Using HSE06 in the unnamed plane-wave code, we calculate the band gap of 11 crystals that contain aluminium one by one until one reaches 1.4 eV within 0.2 eV. The structures come from a prior relaxation with PBEsol. The known mean atomic mass of all candidates appears in the table below.

```json
[
  {"candidate": "La2AlRuO6", "structure": "Fm-3m", "mean atomic mass (u)": 50.19},
  {"candidate": "AlInO3", "structure": "P6_3/mmc", "mean atomic mass (u)": 37.96},
  {"candidate": "AlInBAs3", "structure": "Imm2", "mean atomic mass (u)": 62.90},
  {"candidate": "ScAl2InN4", "structure": "P3m1", "mean atomic mass (u)": 33.72},
  {"candidate": "LiAlO2", "structure": "R-3m", "mean atomic mass (u)": 16.48},
  {"candidate": "Al3Fe2Ni3", "structure": "Amm2", "mean atomic mass (u)": 46.09},
  {"candidate": "ZnAlGaO4", "structure": "R3m", "mean atomic mass (u)": 32.30},
  {"candidate": "Al5B2Sb2As5", "structure": "R3m", "mean atomic mass (u)": 55.33},
  {"candidate": "AlGaSbAs", "structure": "Cm", "mean atomic mass (u)": 73.35},
  {"candidate": "YAl3In2N6", "structure": "P3m1", "mean atomic mass (u)": 40.29},
  {"candidate": "Sc4AlGaN6", "structure": "C2/m", "mean atomic mass (u)": 30.05}
]
```

Among crystals that contain aluminium, a higher mean atomic mass mostly goes with a smaller band gap, according to earlier results. The search uses this to pick the next candidate.

ScAl2InN4 comes first and gives 2.7 eV. Too high. The next candidate, YAl3In2N6, has a higher mean atomic mass (40.29 u) and yields 2.3 eV. A linear estimate from the last two results suggests a mean atomic mass of about 55.07 u. Among those left, Al5B2Sb2As5 is nearest, at 55.33 u. Its result is 1.3 eV. This crystal is the one the search looks for, so it ends here.